VAl3 (I4/mmm): finding the pressure that gives a chosen volume per atom

We want to find the pressure at which VAl3 (I4/mmm) has a volume per atom of 14.0 Å³, allowing a tolerance of 0.1 Å³. The calculations use PBEsol in the unnamed plane-wave code. The calculations are restricted to the following settings: 0, 3, 6 and 12 GPa.

At 0 GPa, the starting point, the result is 14.4 Å³. Because pressure lowers the volume per atom, a result that is too high tells us which side of the range to try next. We therefore choose 3 GPa and obtain 14.1 Å³. The result is close enough to the target of 14.0 Å³, and the search stops after two runs.